The question addressed here was at which pressure the mean nearest-neighbour distance of AlAs (zinc blende) would equal 2.39 Å to within 0.01 Å. It was answered with LDA calculations in SIESTA 5.4.2. The grid of settings comprised 0, 2, 4 and 6 GPa only.

The first run, at 0 GPa, gave 2.45 Å.

Because pressure usually brings the atoms closer together, and the result up to that point was too high, 2 GPa was chosen next. It gave 2.43 Å.

A straight line through the last two runs reached the target at about 6.0 GPa. The nearest available setting was 6 GPa, which gave 2.39 Å.

The value was within the tolerance, and the search was complete after three runs.